**Exercise: finding a wanted density among crystals that contain vanadium**

Our target is a density of 3.566 g/cm³, with a tolerance of 0.200 g/cm³. The candidates are 14 crystals that contain vanadium. We compute their densities one by one with r2SCAN in VASP 6.6.1.

We already have the mean atomic mass for each crystal. It is shown in the table.

| candidate | mean atomic mass (u) |
|---|---|
| Hf2TiVO8 (Pmm2) | 48.6 |
| NbVO5 (P2/m) | 32.0 |
| HfTi2VSi4 (Pmm2) | 54.7 |
| NbVSiN (R3m) | 46.5 |
| HfTiV2O8 (Cmm2) | 38.0 |
| TiTa2V2C5 (I4/mmm) | 57.2 |
| Ta2Nb5VN8 (P3m1) | 61.8 |
| V2SiC (R-3m) | 35.5 |
| VO (Pm-3m) | 33.5 |
| TiVSi2 (Immm) | 38.7 |
| HfV4CN4 (R3m) | 45.0 |
| Ba2TiVO6 (P4/mmm) | 46.9 |
| Hf3V2N5 (Immm) | 70.7 |
| VPtSi (Pnma) | 91.4 |

Among crystals that contain vanadium, a higher mean atomic mass mostly goes with a higher density. This is known from earlier results. It helps us choose the next candidate.

Step 1: calculate VPtSi. The result is 10.759 g/cm³. That value is too high. A lower mean atomic mass should help, so we try TiVSi2 (38.7 u). The result is 4.716 g/cm³. This is too high. So we choose a crystal with a lower mean atomic mass: NbVO5, with 32.0 u. It gives 3.500 g/cm³. This is within the tolerance. So this crystal is the one we were looking for.